For AlInO3 (Cm), the band gap depends on biaxial strain in the (001) plane. Which value gives 1.993 eV, within 0.010 eV? LDA calculations in VASP decide. We may pick from -3, -2, -1 and 0 %. No other setting can be run.

At -1 %, the first run gives 2.072 eV. Too high, then. With one run, the direction is not yet clear. We try -2 % next and get 1.987 eV. At -2 %, the result of 1.987 eV meets the target. In total, two runs were made.